This part records a search among 9 crystals of space group P-3m1 for a minimum direct gap of 0.95 eV, within 0.08 eV. Each candidate was calculated on its own with r2SCAN+rVV10 in VASP.

Here are the candidates with their mean atomic mass, which I had before the search.

| candidate | mean atomic mass (u) |
|---|---|
| MgCd2O3 | 50 |
| BaCd2As2 | 102 |
| GeSb4Te6S | 113 |
| GeSnS4 | 53 |
| ZrPtSe2S2 | 85 |
| TiPtS4 | 62 |
| ZrSnS4 | 56 |
| MgZn2O3 | 34 |
| BTe | 69 |

The choice of candidates follows earlier results for crystals of space group P-3m1: there, those whose mean atomic mass is higher mostly have a minimum direct gap that is smaller.

The search began with MgCd2O3, which gave a minimum direct gap of 1.20 eV.

That is too high, so I moved to a crystal with a higher mean atomic mass: ZrSnS4, at 56 u. It gave 1.92 eV.

The result for ZrSnS4 moved away from the target, against the rule of thumb, so the mean atomic mass is not all that counts here. I carried on with the search regardless. To bring the value down, I turned to a crystal with a higher mean atomic mass. That was ZrPtSe2S2, at 85 u, which gave 0.96 eV.

Since this result is within the tolerance, I stopped here. This is the crystal the search was for.